The aim here is to find the pressure at which LiAlO2 (R-3m) has a lattice parameter c of 14.013 Å, to within 0.010 Å. The runs were done with PBEsol in ABINIT 10.8.3. Bear in mind that we can only look at 0, 1.5, 3 and 4.5 GPa, since those are the settings for which runs can be done here.

A first calculation at 0 GPa yields 14.213 Å. The value so far is too high. Since pressure usually shortens the lattice parameters, the next setting to try is 1.5 GPa, which gives 14.141 Å. From the last two runs, a linear estimate places the target at about 4.2 GPa. At 4.5 GPa, the closest available setting, the result is 14.009 Å. That meets the target within the tolerance, which ends the search after three runs.